## Finding the biaxial strain in the (001) plane that sets the density of GaInH6N2F6 (Cm)

Worked exercise: using PBEsol in VASP, determine the biaxial strain in the (001) plane for which the density of GaInH6N2F6 (Cm) equals 3.564 g/cm³ to within 0.008 g/cm³. We are restricted to the settings -2, -1, 0, +1 and +2 %, since runs are possible at these and at no others.

A first calculation at 0 % yields 3.482 g/cm³.

It is known that stretching a crystal usually lowers its density. With the present result too low, that points us towards -2 %, and the calculation there gives 3.566 g/cm³.

This is within the tolerance, so the search stops here.